The question is which of 8 crystals of space group P6/mmm has a maximum zone-centre phonon frequency without LO shift of 282 cm⁻¹, within 30 cm⁻¹. The maximum zone-centre phonon frequency without LO shift was calculated for one candidate at a time, with PBE in GPAW.

For each candidate, the bulk modulus from earlier calculations is as follows.

```
candidate	bulk modulus (GPa)
Ag2Hg	74
Li2Ag	34
YB2	166
Ti	114
TaB2	305
TiB2	255
VB2	284
HfB2	253
```

Among crystals of space group P6/mmm, a higher bulk modulus has generally gone together with a higher maximum zone-centre phonon frequency without LO shift in earlier results. The selection here is guided accordingly.

1. The calculation for VB2, the first candidate, gives 918 cm⁻¹.
2. Since the result is above the target, I chose a crystal with a lower bulk modulus, namely Ag2Hg (74 GPa), which gave 136 cm⁻¹.
3. A linear estimate from the last two results points to a bulk modulus near 113 GPa. The closest remaining candidate is Ti, at 114 GPa, which gives 219 cm⁻¹.
4. Draw a straight line through the last two points. It reaches the target at a bulk modulus of roughly 144 GPa. YB2, at 166 GPa, is the closest match left. It gives 603 cm⁻¹.

After four runs, the search has not found a suitable crystal. The results and the guiding rule place the wanted bulk modulus between 114 GPa and 166 GPa, yet no candidate left to try lies in that interval. The nearest value came from Ti, with 219 cm⁻¹.